I am looking for the share of As replaced by Sn at which the lattice parameter a of Al8SbAs7 (C2) comes to 12.82 Å (within 0.01 Å), using PBEsol in the unnamed code. I have set up calculations at 0, 3.57, 7.14 and 14.29 % only. Settings between these values are not possible.

My first calculation was at 3.57 %. The result is 12.87 Å. That is too high, but from one run I cannot yet say which way the setting should change. A second run at 14.29 % gives 12.98 Å.

Since the result moved away from the target, I reversed direction to 0 %. There the value is 12.82 Å. This meets the target within the tolerance, so I concluded the search after three runs.